The target is a volume per atom of 30.650 Å³ for CdSb (Pbca), within 0.030 Å³. I varied the biaxial strain in the (001) plane and calculated each setting with PBE in the unnamed code. The settings available to me are 0, +0.5, +1 and +1.5 %, and nothing in between.

Starting at 0 %, I got 30.277 Å³. The current value is too low. The relevant fact here is that stretching a crystal usually gives it more volume. Following it, the next setting is +0.5 %. That run gives 30.455 Å³. A linear estimate through the last two runs points to about +1.05 %. +1 % is the nearest setting available, and it gives 30.631 Å³. That result meets the target within the tolerance. No further runs are needed.